For Li2S (antifluorite), we search for the biaxial strain in the (001) plane that gives an in-plane stress of 1.955 GPa, within 0.200 GPa, using PBEsol as implemented in VASP 6.6.1. We compute this quantity only at -2, -1, +1 and +2 %.

The first run, at +1 %, gives 0.941 GPa. With the current value too low, we turn to +2 %, because more stretching needs more tensile stress. This run yields 1.829 GPa. This run satisfies the tolerance and completes the search.